Which of 13 crystals that contain yttrium has a band gap of 1.0 eV, within 0.2 eV? We calculate the band gap with PBEsol in SIESTA, one candidate at a time. Earlier calculations give the mean nearest-neighbour distance of each candidate, as the following table lists.

| candidate | structure | mean nearest-neighbour distance (Å) |
|---|---|---|
| NaYTeSe | R3m | 2.957 |
| Y2ScGaN4 | C2/m | 2.237 |
| Y2ScGaN4 | Cm | 2.185 |
| LuYMgO4 | I4mm | 2.010 |
| YInCu2 | Heusler | 2.826 |
| YGaIn2N4 | Pm | 2.080 |
| Y2AlGaO6 | P-6m2 | 1.964 |
| YSc2N3 | Immm | 2.257 |
| YTaO4 | C2/c | 1.963 |
| YTe | WC type | 3.080 |
| Y4MgZnS8 | F-43m | 2.509 |
| YRh2Si2 | I4/mmm | 2.522 |
| YOF | R-3m | 2.308 |

The choice of the next candidate follows a trend seen in earlier results for crystals that contain yttrium: a larger mean nearest-neighbour distance mostly comes with a smaller band gap.

We begin with YTe, which gives 0.0 eV. Too low a value calls for a smaller mean nearest-neighbour distance. With 2.826 Å, YInCu2 fits, and its calculation yields 0.0 eV. The value lies below the target. We therefore choose YRh2Si2, with a smaller mean nearest-neighbour distance of 2.522 Å, and obtain 0.0 eV. This result is too low, so we turn to a crystal with a smaller mean nearest-neighbour distance: YOF, whose mean nearest-neighbour distance is 2.308 Å. It gives 5.0 eV. A linear estimate from the last two results places the target near a mean nearest-neighbour distance of 2.479 Å. We take Y4MgZnS8, the closest of those left at 2.509 Å, and obtain 1.0 eV. The result meets the target of 1.0 eV, so this crystal is the one sought.